A crystal with the chosen refractive index among crystals that contain nitrogen

Goal: a refractive index of 1.90, within 0.03, among 17 crystals that contain nitrogen. The refractive index comes from r2SCAN+D4 calculations in the unnamed plane-wave code, one candidate at a time. For each candidate, the table below lists the minimum direct gap from earlier calculations.

```json
[
  {"candidate": "BN", "structure": "wurtzite", "minimum direct gap (eV)": 9.0},
  {"candidate": "MgBe2N2", "structure": "P-3m1", "minimum direct gap (eV)": 5.9},
  {"candidate": "GaN", "structure": "zinc blende", "minimum direct gap (eV)": 2.2},
  {"candidate": "AlN", "structure": "P6_3/mmc", "minimum direct gap (eV)": 4.1},
  {"candidate": "HgH4C3NF2", "structure": "P-1", "minimum direct gap (eV)": 2.8},
  {"candidate": "LiH2N", "structure": "I-4", "minimum direct gap (eV)": 4.1},
  {"candidate": "HgH4C3I2N", "structure": "P-1", "minimum direct gap (eV)": 2.6},
  {"candidate": "GaN", "structure": "wurtzite", "minimum direct gap (eV)": 2.4},
  {"candidate": "Ga4CN2O", "structure": "I-42m", "minimum direct gap (eV)": 2.1},
  {"candidate": "SiC2N4", "structure": "Pn-3m", "minimum direct gap (eV)": 4.8},
  {"candidate": "GaN", "structure": "P6_3/mmc", "minimum direct gap (eV)": 2.0},
  {"candidate": "SiBPN4", "structure": "R3", "minimum direct gap (eV)": 5.2},
  {"candidate": "Li4HN", "structure": "I4_1/a", "minimum direct gap (eV)": 2.8},
  {"candidate": "AlN", "structure": "wurtzite", "minimum direct gap (eV)": 4.9},
  {"candidate": "Al4CN2O", "structure": "I-42m", "minimum direct gap (eV)": 3.0},
  {"candidate": "Zn2GaPN4", "structure": "I-4", "minimum direct gap (eV)": 3.5},
  {"candidate": "Li3N", "structure": "P6/mmm", "minimum direct gap (eV)": 1.7}
]
```

Earlier results for crystals that contain nitrogen show that those with a larger minimum direct gap mostly have a lower refractive index. This guides the choice of the next candidate.

1. I start with SiC2N4, which gives 1.57.
2. The value falls short, so I move to HgH4C3I2N, where the minimum direct gap is smaller (2.6 eV). It gives 1.92.

The search is complete after two runs, since this crystal is the one that was looked for.